# Determination of the biaxial strain in the (110) plane at which Na2S (antifluorite) attains a target minimum direct gap

The aim was to find the biaxial strain in the (110) plane for which the minimum direct gap of Na2S (antifluorite) equals 2.21 eV to within 0.01 eV. To this end, PBEsol calculations were run with VASP. Runs are available at -3, -1.5, 0, +1.5 and +3 % only.

The search was started at +1.5 %. The result was 2.33 eV. The first value lies above the target. To establish which way to proceed, a second run was carried out at −1.5 %. The result was 2.47 eV.

The last two results, joined by a straight line, place the target at about +4.1 %. At +3 %, the nearest setting available, 2.21 eV was obtained. The tolerance is met, and the search is concluded with three runs in total.

All runs described above are listed in the table below in the order in which they were performed.

```
strain (%)  minimum direct gap (eV)
1.5                            2.33
−1.5                           2.47
3                              2.21
```